The aim is to find the biaxial strain in the (100) plane at which the band gap of K3TaNb2O9 (Amm2) reaches 5.2 eV, to within 0.1 eV. This is answered with PBE0@PBE calculations in GPAW. Note on method: the structures were relaxed with r2SCAN ahead of, and independently of, the calculations reported here. Only the settings 0, +1.5, +3 and +4.5 % are available for these runs.

Run one is made at 0 % and gives 4.6 eV. Next is +1.5 %, which gives 4.8 eV. It was chosen because the first run, at an extreme of the range, gave a value below the target, so only one side of the range was left to search. Fitting a straight line to the last two results puts the target at roughly +4.5 %. The closest setting that can be used is +4.5 %, and it gives 5.2 eV. With this the target of 5.2 eV is met to within tolerance, and no further runs are needed.